Here we look for a crystal among 15 crystals of the Cu3Au type with a density of 4.92 g/cm³, within 0.30 g/cm³, calculating the density with r2SCAN in VASP candidate by candidate. The mean atomic mass of each candidate is already known and listed below.

\begin{tabular}{lr}
\hline
candidate & mean atomic mass (u) \\
\hline
Cs3Al & 106.43 \\
Si3B & 23.77 \\
Sr3Y & 87.94 \\
Nb3Ag & 96.65 \\
AlCu3 & 54.41 \\
Sc3F & 38.47 \\
PtAs3 & 104.96 \\
CoSn3 & 103.77 \\
InSb3 & 120.03 \\
BiTe3 & 147.94 \\
YPb3 & 177.63 \\
Ga3Se & 72.03 \\
Y3Ge & 84.84 \\
Sn3Se & 108.78 \\
Al3Ag & 47.20 \\
\hline
\end{tabular}

As a guide, earlier results show that crystals of the Cu3Au type with a higher mean atomic mass mostly have a higher density. The first crystal calculated is YPb3. Its density is 10.26 g/cm³. Since the result is above the target, a crystal with a lower mean atomic mass comes next. Nb3Ag, at 96.65 u, gives 9.04 g/cm³. That is too high, so the next candidate has a lower mean atomic mass: Sc3F, with 38.47 u. It gives 2.91 g/cm³. A linear estimate from the last two results points to a mean atomic mass of about 57.55 u. AlCu3, at 54.41 u, is the nearest of those left, and its result is 7.47 g/cm³. Drawing a straight line through the two latest results, the target should lie near a mean atomic mass of 45.50 u. The closest remaining candidate is Al3Ag (47.20 u), which yields 4.78 g/cm³. This crystal is within the tolerance, and the search is complete.